# A target electron affinity among films with (110) faces

This search looks for an electron affinity of 3.18 eV, within 0.09 eV, among 12 films with (110) faces. Each candidate is calculated in turn with r2SCAN in VASP. The geometries come from an earlier relaxation with PBE.

The following table lists the band gap of every candidate from earlier calculations.

| candidate | crystal structure | film | band gap (eV) |
|---|---|---|---|
| ZnO(110) | rock salt | 10.7 Å | 0.3 |
| CsRbClF(110) | P4mm | 9.5 Å | 5.2 |
| SnO2(110) | I-42d | 6.2 Å | 2.1 |
| Ba2CaMoO6(110) | Fm-3m | 9.0 Å | 2.2 |
| InAs(110) | zinc blende | 8.8 Å | 1.1 |
| GaN(110) | zinc blende | 11.2 Å | 1.8 |
| Mg3Zn2O5(110) | I4/mmm | 4.3 Å | 2.6 |
| In2SbP(110) | – | 9 Å, P at the surface | 0.7 |
| SiC(110) | zinc blende | 14.0 Å, H-capped | 2.0 |
| ScB2N3(110) | C2/m | 7.6 Å | 2.5 |
| LiInTe2(110) | I-42d | 9.2 Å | 2.0 |
| AlSb(110) | zinc blende | 11.0 Å | 0.8 |

Among films with (110) faces, those with a larger band gap mostly have a smaller electron affinity, according to earlier results. The search uses this trend.

We compute Mg3Zn2O5(110) first and obtain 2.70 eV. This falls short of the target. The next candidate has a smaller band gap. We choose SnO2(110), with 2.1 eV, which yields 5.99 eV. The last two results define a straight line. It meets the target at a band gap of roughly 2.5 eV. We take ScB2N3(110) (2.5 eV), the nearest candidate left, and obtain 2.58 eV. Fitting a straight line to the last two results gives a band gap of about 2.4 eV. Of the candidates left, Ba2CaMoO6(110) lies closest with 2.2 eV. The calculation returns 3.17 eV. The target, 3.18 eV, is thus met by this crystal. In total the search took four runs.